At which biaxial strain in the (001) plane does the volume per atom of AuPdSn8 (C222) come to 24.41 Å³, within 0.04 Å³? Calculations with PBEsol in VASP 6.6.1 are used to answer this. Runs can be performed at -1.5, -0.75, 0, +0.75 and +1.5 %, and at no other setting.

At 0 %, the first run yields 24.21 Å³. It is known that stretching a crystal usually gives it more volume. As the value was too low, the search moved to +1.5 %, and the result was 24.56 Å³. A linear estimate based on the last two runs points to about +0.86 %, and the nearest available setting, +0.75 %, yields 24.41 Å³. The deviation from the target is within the tolerance. The search therefore ends.